Finding the biaxial strain in the (001) plane that gives CoPdSbAs (Pmm2) a chosen mean nearest-neighbour distance

Suppose we want the mean nearest-neighbour distance of CoPdSbAs (Pmm2) to be 2.5008 Å, within 0.0020 Å. At which biaxial strain in the (001) plane does this happen? We find out through calculations with r2SCAN, run in VASP 6.6.1. Only -2.4, -1.2, 0, +1.2 and +2.4 % are available as settings for the runs, and any answer must be chosen from among them.

Our first calculation, at 0 %, yields 2.4928 Å. Because the current value is too low, we need to push it the other way. Here a basic physical fact helps: stretching a crystal usually moves its atoms apart. Following it, we choose +1.2 % and obtain 2.5004 Å. This is close enough to 2.5008 Å to count as a match, so no further runs are needed. In total we made two runs.